# A search among crystals of four elements for a given effective hole mass

Which of 10 crystals of four elements has an effective hole mass of 0.169 mₑ, within 0.040 mₑ? The effective hole mass is calculated for one candidate at a time, with MS2 in VASP. The structures used here were relaxed with PBE before these calculations were made.

Earlier calculations report the band gap for all candidates. The values are collected in the following table.

```
candidate    structure  band gap (eV)
Ge5Te2SeS2        I4mm           0.39
ZnHgSiSe4          I-4           1.51
Mg2Zn5CdSe8        R3m           1.35
SiGe2SnO8          P-1           1.81
Cs4HfSnI12        R-3m           0.97
Sc2AlBiO6           R3           2.63
Ge2CSO              Cc           1.84
Ti2GePbO6         I4mm           1.97
ScAlIn2N4         P4mm           0.58
LuTaPb2O6           R3           1.78
```

We choose candidates using a trend in earlier results for crystals of four elements. In these, the effective hole mass is mostly larger when the band gap is larger.

Sc2AlBiO6 is the first candidate. It gives 2.472 mₑ. This is too high, so the next candidate has a smaller band gap: Ge5Te2SeS2, with 0.39 eV. It gives 0.161 mₑ. The value fits the target within the tolerance. The search ends after two runs.